Here we search for the share of Al replaced by Ga at which the lattice parameter c of ThAlRh (P-62m) equals 4.1343 Å to within 0.0040 Å, using r2SCAN in VASP 6.6.1. The workflow supports runs at 0, 33.3, 66.7 and 100 % and at no other settings.

At 66.7 %, the first run gives 4.1214 Å. The result is too low, and with just one run the direction is unclear. We therefore try 100 %, which gives 4.0924 Å.

We moved away from the target with that step, so we turn around and try 33.3 %. The result there is 4.1427 Å. The search ends without a match. Results for 33.3 % and 66.7 %, two neighbouring settings, fall on either side of 4.1343 Å, and neither is close enough. The nearest is 33.3 %, which gave 4.1427 Å. Interpolating linearly between them gives about 46 % for the target.